The question was at which pressure the Fermi velocity of AlRh (CsCl type) reached 6.11 ×10⁵ m/s, within 0.02 ×10⁵ m/s. We answered it with rSCAN calculations in GPAW 26.7.0. The available settings were 0, 3, 6 and 12 GPa. No others could be used.

The search began at 0 GPa, which gave 5.99 ×10⁵ m/s. The first run sat at the edge of the available settings, and its value came out too low. That left one side to search. 3 GPa came next and gave 6.12 ×10⁵ m/s. With 6.12 ×10⁵ m/s at 3 GPa, the target was met. In total we made two runs.